**Progress on adjusting share of Cd replaced by Mg to bring the lattice parameter a of Cd4TeSeS2 (Pm) to a target value**

For Cd4TeSeS2 (Pm), the task is to tune the share of Cd replaced by Mg until the lattice parameter a is 6.7452 Å, within 0.0100 Å. Each setting is calculated with PBEsol in VASP 6.6.1. We can run the calculation at 0, 12.5, 50, 87.5 and 100 %, but not at settings between these values.

At 0 %, the starting point, the result is 7.0109 Å. The first run already used the setting at the end of the range, and its value came out too high. Only settings on one side remain, so the next run used 12.5 %, which gave 6.9843 Å. We are closer but not there yet, so we continued in the same direction to 87.5 %. It gives 6.8010 Å. Since the last step did not go far enough, the next setting is 100 %, further in the same direction, with a result of 6.7508 Å. That meets the target of 6.7452 Å within the tolerance, which ends the search after four runs.

Here is the full list of runs described in this section, in the order in which they were carried out.

\begin{tabular}{lr}
\hline
share replaced (\%) & a (Å) \\
\hline
0 & 7.0109 \\
12.5 & 6.9843 \\
87.5 & 6.8010 \\
100 & 6.7508 \\
\hline
\end{tabular}